### Tuning the volume per atom of W3MoO12 (P4mm) by biaxial strain in the (001) plane

At which biaxial strain in the (001) plane does W3MoO12 (P4mm) have a volume per atom of 14.25 Å³, within 0.02 Å³? We answer this question with PBE calculations in VASP 6.6.1. Our runs are limited to the settings -1.6, -0.8, 0, +0.8 and +1.6 %.

At 0 %, our first run yields 14.38 Å³. So far the result is too high. We know that stretching a crystal usually gives it more volume. This points to -0.8 %, which yields 14.30 Å³. A straight line through the last two runs reaches the target at about -1.30 %. The nearest available setting is -1.6 %, which gives 14.25 Å³. This meets the target of 14.25 Å³ within the tolerance, and the search finishes after three runs.